Band gap of KMgF3 (cubic perovskite) as a function of biaxial strain in the (001) plane

The question is: what biaxial strain in the (001) plane brings the band gap of KMgF3 (cubic perovskite) to 8.170 eV, to within 0.010 eV? The calculations use r2SCAN+rVV10 in VASP. Only the following settings can be used in a run: 0, +0.8, +1.6 and +2.4 %.

Starting at 0 %, the calculation gives 8.368 eV. The result of the first run, made at the edge of the range of settings, was above the target. This leaves settings on one side only. Of these, +1.6 % is run next, with the result 8.175 eV. This is within the tolerance, so the search ends.